Using CP2K with PBE, we look for the strain along [001] under uniaxial stress at which the density of NbMo2Se4 (C2/m) comes to 7.26 g/cm³, to within 0.01 g/cm³. Sampling is restricted to 0, +1, +2 and +3 %, with nothing in between.

Starting at 0 % yields 7.36 g/cm³. The value so far is too high. Since stretching a crystal usually lowers its density, the next run moves to +2 %, which gives 7.29 g/cm³. A straight line through the last two runs reaches the target at about +2.9 %. The nearest available setting, +3 %, gives 7.26 g/cm³. The target of 7.26 g/cm³ is met within the tolerance, and the search is complete after three runs.